At what pressure does the lattice parameter a of FeCoNiPt (Pmmm) come to 3.6799 Å within 0.0020 Å? I determined this with MACE-MPA-0 calculations in MACE. The available runs cover 0, 1.5, 3, 4.5 and 6 GPa and nothing in between.

Starting at 4.5 GPa, I obtain 3.6723 Å.

With the value too low, I used what is known from physics: pressure usually shortens the lattice parameters. That pointed me to 1.5 GPa, and the run gave 3.6895 Å.

By a linear estimate from the last two runs, the target lies near 3.2 GPa. I run the closest available setting, 3 GPa, and get 3.6809 Å.

That is close enough, so no further runs were needed.

For reference, here are all the runs from this entry, in the order they were made.

\begin{tabular}{lr}
\hline
pressure (GPa) & a (Å) \\
\hline
4.5 & 3.6723 \\
1.5 & 3.6895 \\
3 & 3.6809 \\
\hline
\end{tabular}